Which strain along [111] under uniaxial stress gives HfW2 (cubic Laves) the transverse strain I wanted

The question is at which strain along [111] under uniaxial stress the transverse strain of HfW2 (cubic Laves) reaches 0.16 %, within 0.03 %. I answered it with PET-OMAD-S calculations in UPET 0.3.1. Runs are only possible at -1, -0.5, +0.5 and +1 %, so I'll stick to those.

At +0.5 % the first calculation gives −0.16 %. The result so far is too low, and a crystal that is stretched in one direction usually shrinks across it. That points to −0.5 %, and the run there gave 0.16 %. This is close enough to 0.16 %, so no further runs were needed.